Among 8 crystals of space group P3m1, we look for one with an effective hole mass of 0.290 mₑ, within 0.050 mₑ. We calculate candidates one by one with rev-vdW-DF2 in VASP.

We already know the minimum direct gap of each candidate from previous calculations. The values are as follows.

```json
[
  {"candidate": "YGa2BN4", "minimum direct gap (eV)": 1.650},
  {"candidate": "GaAlN2", "minimum direct gap (eV)": 2.243},
  {"candidate": "Al4TeSe2S", "minimum direct gap (eV)": 1.194},
  {"candidate": "Ga3InSe3S", "minimum direct gap (eV)": 0.464},
  {"candidate": "Ba3SnI8", "minimum direct gap (eV)": 1.876},
  {"candidate": "Mo2SeS3", "minimum direct gap (eV)": 1.281},
  {"candidate": "HfSnSeS3", "minimum direct gap (eV)": 1.385},
  {"candidate": "PbSnS2", "minimum direct gap (eV)": 0.870}
]
```

Earlier results for crystals of space group P3m1 show that those with a larger minimum direct gap mostly have a larger effective hole mass. We use this to guide the choice.

The first candidate is Ga3InSe3S. It gives 0.183 mₑ. Too low. A larger minimum direct gap should help, so we try PbSnS2 (0.870 eV) and get 0.234 mₑ. The last two results, on a straight line, place the target at a minimum direct gap near 1.316 eV. Mo2SeS3 lies closest with 1.281 eV and gives 0.855 mₑ. The value is too high. Next comes Al4TeSe2S, whose minimum direct gap of 1.194 eV is smaller, and it gives 0.318 mₑ. This crystal meets the requirement, and we end the search.